Which biaxial strain in the (010) plane gives W3MoS8 (Imm2) a mean nearest-neighbour distance of 2.407 Å, within 0.001 Å? Runs with GFN1-xTB in tblite are used to find it. Runs are available only at -3, -2, -1 and 0 %.

The first run, at 0 %, gives 2.418 Å.

The last result was too high. The next setting was chosen on the side indicated by a known effect. That effect is that stretching a crystal usually moves its atoms apart. With -2 %, the value is 2.407 Å.

This value lies close enough to the target of 2.407 Å. The search is complete.